# GaSbTeSe2 (R3m): adjusting pressure to reach a chosen volume per atom

We determine the pressure for which the volume per atom of GaSbTeSe2 (R3m) equals 24.72 Å³ within 0.20 Å³, and we do so by running rev-vdW-DF2 calculations in VASP 6.6.1. For this question, the available settings are 0, 2, 4 and 8 GPa, and we cannot compute any values in between.

The search starts at 0 GPa, where the result is 25.97 Å³. So far the result is too high. We know that pressure lowers the volume per atom. This points to 4 GPa, which yields 24.01 Å³. We fit a straight line to the last two runs and find the target at roughly 2.6 GPa. Running at 2 GPa, the nearest available setting, gives 24.84 Å³. This lies within the tolerance of the target, so the search ends after three runs.